Question: which strain along [100] under uniaxial stress brings the transverse strain of Mo2C (Pbcn) to -1.1 %, within 0.1 %? We use PET-MAD-S 1.6 calculations in UPET to find out. The available settings are -3, -1.5, +1.5 and +3 %. No other values can be used.

First we calculate at -3 %. This gives 1.1 %. With +1.5 % we get -0.6 %. We chose this setting because the last value was too high and a crystal that is stretched in one direction usually shrinks across it. A straight line through the last two runs reaches the target at about +2.8 %. The nearest available setting is +3 %. It gives -1.1 %. The result is within the tolerance. The search is done.